Using PBEsol in the unnamed plane-wave code, we calculate the change in volume per atom of 11 cadmium-doped crystals one by one until a value of 1.4 %, within 0.1 %, is found. The following table lists the distance to the site's neighbours of the candidates, taken from earlier calculations.

| candidate | crystal structure | defect | mean distance to neighbours (Å) |
|---|---|---|---|
| MgAl2O4 | Cmcm | Cd-doped, cell of 70 atoms | 2.1533 |
| In2Ag2Se3S | C2 | Cd-doped, cell of 32 atoms | 2.5943 |
| GaInF6 | R-3 | Cd-doped, cell of 32 atoms | 2.1492 |
| Si2N2O | Cmc2_1 | Cd-doped, cell of 40 atoms | 2.1048 |
| Al3In | I4/mmm | Cd-doped, cell of 32 atoms | 3.0173 |
| ZnGeP2 | I-42d | Cd-doped, cell of 40 atoms | 2.4923 |
| Mo | bcc | Cd-doped, cell of 32 atoms | 2.7910 |
| Sc5GaN6 | C2/m | Cd-doped, cell of 24 atoms | 2.3314 |
| CuBS2 | I-42d | Cd-doped, cell of 40 atoms | 2.4423 |
| TiAl | P4/mmm | Cd-doped, cell of 32 atoms | 2.8734 |
| AlGa2In3N6 | P3m1 | Cd-doped, cell of 36 atoms | 2.2250 |

Earlier results for cadmium-doped crystals show that those with a larger distance to the site's neighbours mostly have a smaller change in volume per atom. This guides the choice of candidates.

We start with Cd-doped MgAl2O4, which gives 2.0 %.

To lower the result, we select Cd-doped Sc5GaN6, with a larger distance to the site's neighbours of 2.3314 Å. Its value is 1.4 %.

It is the crystal that was looked for, and the search ends here.